Runs with PBEsol in VASP 6.6.1 are used to find the biaxial strain in the (10-10) plane that brings the density of Ga3As2P (P6_3mc) to 4.839 g/cm³, within 0.009 g/cm³. Calculations are available only at -0.8, 0, +0.8 and +1.6 %.

Starting at 0 %, the value is 4.958 g/cm³.

The value so far is too high. Since stretching a crystal usually lowers its density, the next setting is +0.8 %, which gives 4.902 g/cm³.

The last two runs, joined by a straight line, point to about +1.70 %. At +1.6 %, the nearest available setting, the value is 4.845 g/cm³.

The result is within the tolerance, and no further run is needed.

All runs described above are collected here in order.

| strain (%) | density (g/cm³) |
|---|---|
| 0 | 4.958 |
| 0.8 | 4.902 |
| 1.6 | 4.845 |